This part of the data set looks for a crystal among 11 films that contain aluminium whose minimum direct gap is 2.38 eV, to within 0.05 eV. Candidates are calculated one after the other with PBEsol in Quantum ESPRESSO 7.5. The table below shows the mean nearest-neighbour distance of every candidate, as known from earlier calculations.

```json
[
  {"candidate": "AlSb(110)", "crystal structure": "zinc blende", "film": "10.9 Å", "mean nearest-neighbour distance (Å)": 2.65},
  {"candidate": "Sc2AlGa3N6(10-10)", "crystal structure": "P31m", "film": "4.9 Å", "mean nearest-neighbour distance (Å)": 1.91},
  {"candidate": "AlB2N3(100)", "crystal structure": "I-4m2", "film": "6.8 Å", "mean nearest-neighbour distance (Å)": 1.59},
  {"candidate": "GaAlN2(100)", "crystal structure": "P-4m2", "film": "11.0 Å", "mean nearest-neighbour distance (Å)": 1.88},
  {"candidate": "AlGaIn2P4(010)", "crystal structure": "Cm", "film": "10.0 Å", "mean nearest-neighbour distance (Å)": 2.39},
  {"candidate": "YAlN2(11-20)", "crystal structure": "P3m1", "film": "8.6 Å", "mean nearest-neighbour distance (Å)": 1.98},
  {"candidate": "Sc4AlN5(110)", "crystal structure": "I4/m", "film": "19.6 Å", "mean nearest-neighbour distance (Å)": 2.12},
  {"candidate": "AlInO3(11-20)", "crystal structure": "R3c", "film": "5.2 Å", "mean nearest-neighbour distance (Å)": 1.91},
  {"candidate": "ScAlN2(101)", "crystal structure": "I4_1/amd", "film": "7.7 Å", "mean nearest-neighbour distance (Å)": 1.97},
  {"candidate": "AlGaPN(010)", "crystal structure": "Cm", "film": "7.0 Å", "mean nearest-neighbour distance (Å)": 1.98},
  {"candidate": "AlBN2(100)", "crystal structure": "Pmn2_1", "film": "4.2 Å", "mean nearest-neighbour distance (Å)": 1.58}
]
```

Earlier results for films that contain aluminium show that those with a larger mean nearest-neighbour distance mostly have a smaller minimum direct gap, and this guided the choice of candidates.

Calculating AlGaIn2P4(010) first yields a minimum direct gap of 1.64 eV. That result is too low, so the next candidate is a crystal with a smaller mean nearest-neighbour distance: ScAlN2(101), whose mean nearest-neighbour distance is 1.97 Å. It gives 1.63 eV. Contrary to the rule of thumb, ScAlN2(101) took the value further from the target. The mean nearest-neighbour distance evidently does not decide the outcome by itself, and the search goes on. Being below the target, this calls for a smaller mean nearest-neighbour distance. The next candidate is therefore AlBN2(100), whose mean nearest-neighbour distance of 1.58 Å leads to 2.36 eV. With this the search ended, since this crystal meets the target of 2.38 eV, after three runs in total.